## Tuning the mean nearest-neighbour distance of Y2ScInN4 (P2/m) by biaxial strain in the (010) plane

We want to find the biaxial strain in the (010) plane at which Y2ScInN4 (P2/m) has a mean nearest-neighbour distance of 2.318 Å, to within 0.001 Å. The calculations are done with PBEsol in VASP 6.6.1. Each run must use one of the settings -1.5, -1, -0.5 and 0 %. Other settings are not available.

The first run, at -0.5 %, gives 2.323 Å. Known from physics: stretching a crystal usually moves its atoms apart. With the current value too high, the search moves to -1 % and obtains 2.317 Å. That is close enough to the target, and no further run is needed.